For NbCuO3 (R-3c), we are looking for the biaxial strain in the (0001) plane that gives an in-plane stress of -3.381 GPa within 0.600 GPa. Each run is a PBE calculation in the unnamed plane-wave code. Runs are only possible at -2, -1, +1 and +2 %.

Starting from -2 %, we get -6.916 GPa. Our current value is too low, and more stretching needs more tensile stress. That tells us which side to search, so the next setting was +1 %, giving 3.056 GPa. A linear estimate from the last two runs points to about -0.9 %. The nearest available setting is -1 %, and it gives -3.331 GPa. That is within the tolerance, so the search ends here after three runs.

Below is the complete list of runs, kept in the order they were made.

| strain (%) | in-plane stress (GPa) |
|---|---|
| -2 | -6.916 |
| 1 | 3.056 |
| -1 | -3.331 |